### Finding the biaxial strain in the (100) plane at which Ti2N (I4_1/amd) reaches the wanted density

The task is to find the biaxial strain in the (100) plane giving Ti2N (I4_1/amd) a density of 4.89 g/cm³, to within 0.01 g/cm³. Runs are done with SOGGA11 in VASP. At present, runs can be done only at -3, -2, -1 and 0 %.

At 0 %, the first run gives 4.71 g/cm³. It is known that stretching a crystal usually lowers its density. With the value too low, the next setting is −1 %, and it gives 4.78 g/cm³. A linear estimate from the last two runs puts the target near −2.6 %. We run at −3 %, the closest available setting, and get 4.91 g/cm³. With the target between −3 % and −1 %, the next run is at −2 %, which gives 4.85 g/cm³. Neither −3 % nor −2 %, adjacent among the available settings, comes within tolerance of the target, although 4.89 g/cm³ lies between their results. The nearer one is −3 % (4.91 g/cm³). Interpolating linearly, the target would be reached at about −2.7 %.